The aim is to find the biaxial strain in the (001) plane at which the mean nearest-neighbour distance of LuYV2O8 (I-4m2) reaches 1.807 Å, within 0.001 Å. This is determined by calculations with PET-OMAD-S+D3(BJ) in UPET. The admissible settings for a run are limited to 0, +1, +2 and +3 %.

Starting at 0 %, the calculation gives 1.794 Å. At this stage the result was too low. It is known that stretching a crystal usually moves its atoms apart. Accordingly, the search moved to +2 %, where the calculated value was 1.808 Å. This satisfies the tolerance. In total the search comprised two runs.